The aim was to find which of 11 crystals of three elements had a density of 2.93 g/cm³, within 0.30 g/cm³. The density was calculated for one candidate at a time with PET-OMAD-S in UPET. Each candidate's mean atomic mass was available in advance and is tabulated here.

| candidate | structure | mean atomic mass (u) |
|---|---|---|
| CdPtF6 | R-3 | 53 |
| Zr3Ti2Si3 | P6_3/mcm | 57 |
| MgZnAg | Cmcm | 66 |
| In5Te3S2 | I4/mmm | 102 |
| LiCuBr2 | Pmn2_1 | 58 |
| TaMoN2 | P4/mmm | 76 |
| TaCuS3 | Amm2 | 68 |
| ZrSi2O6 | C2 | 27 |
| GaInSe2 | I4/mcm | 86 |
| MgNi4S6 | R-3 | 41 |
| HfMo2N3 | P-3m1 | 69 |

Among crystals of three elements, a higher mean atomic mass had mostly gone with a higher density in earlier results. The search used this as a guide, within crystals of three elements only.

For CdPtF6, the first candidate, the result was 6.26 g/cm³. Too high. A lower mean atomic mass was sought, and ZrSi2O6, at 27 u, gave 2.86 g/cm³. The match was found here, after two runs.